The question addressed here is what pressure gives Si3N4 (Fd-3m) a density of 4.08 g/cm³, to within 0.02 g/cm³. Each step is a calculation with PBE, carried out in VASP. The available settings are limited to 0, 4, 8 and 16 GPa.

A first calculation at 0 GPa returns 3.95 g/cm³. The value so far is too low. Since pressure raises the density, the next run used 4 GPa, which gave 4.00 g/cm³.

From a linear estimate the target should lie at roughly 10.4 GPa. The run is made at 8 GPa, the closest available setting, and returns 4.05 g/cm³. That moved towards the target without reaching it. Going further, to 16 GPa, yields 4.14 g/cm³. Neither 8 GPa nor 16 GPa gives a result within the tolerance, although 4.08 g/cm³ lies between them. Of the two, 8 GPa is nearer, with 4.05 g/cm³. A linear estimate between the two results puts the target at about 10.7 GPa.

The following table sets out each of these runs in turn, from first to last.

```
pressure (GPa)  density (g/cm³)
0                          3.95
4                          4.00
8                          4.05
16                         4.14
```